Target: a minimum direct gap of 2.752 eV for ZrSi5N8 (Pm), within 0.040 eV. Setting: biaxial strain in the (010) plane. Method: PBEsol in SIESTA. The crystal structures were relaxed with PBE beforehand. Calculations are available only at -1.5, 0, +1.5 and +3 %.

At +3 %, the result is 1.936 eV. The search began at an end of the available settings. That result falls short of the target. The next candidate is +1.5 %, on the only side left. It yields 2.275 eV.

The last two runs suggest, by a straight line, about -0.6 %. The closest setting we can use is 0 %. It yields 2.550 eV. A straight line through the last two runs reaches the target at about -1.1 %. The nearest available setting is -1.5 %. It gives 2.747 eV. It matches the target of 2.752 eV within the tolerance. No further runs are needed.

A full list of the runs, in order, is given below.

| strain (%) | minimum direct gap (eV) |
|---|---|
| 3 | 1.936 |
| 1.5 | 2.275 |
| 0 | 2.550 |
| -1.5 | 2.747 |